Here, 15 crystals that contain sulfur are candidates. One of them should have a minimum direct gap of 0.63 eV, within 0.09 eV. The candidates are calculated one by one with PBEsol, using GPAW. The table below gives the known mean atomic mass of every candidate.

```
candidate  structure  mean atomic mass (u)
Cd2HgS3         Imm2                 86.93
RhSbS          P2_13                 85.58
RbScS2          R-3m                 48.64
MgZn5S6           R3                 45.30
GePbSeS          R3m                 97.72
MgS2            R-3m                 29.48
Zn3CdSe3S        R3m                 72.19
Sc2S3           C2/m                 37.22
Ba2ZrS4       I4/mmm                 70.59
PtS         P4_2/mmc                113.57
Na6HS2Cl          C2                 23.85
BeCd3SeS3        R3m                 65.17
Cd3TeSeS          Cm                 95.98
Fe2SbAsS2        P-1                 62.08
ZrHfS4          Cmmm                 66.33
```

The choice is guided by earlier results for crystals that contain sulfur. In these, a higher mean atomic mass mostly went with a smaller minimum direct gap.

A first calculation is made for ZrHfS4. It gives 0.25 eV. The result is too low. A lower mean atomic mass is therefore sought. RbScS2 is chosen (48.64 u), and it gives 2.44 eV. From a straight line through the last two results, about 63.26 u is expected for the mean atomic mass. Fe2SbAsS2 is nearest among those left, with 62.08 u. It gives 0.68 eV. The crystal sought has therefore been found.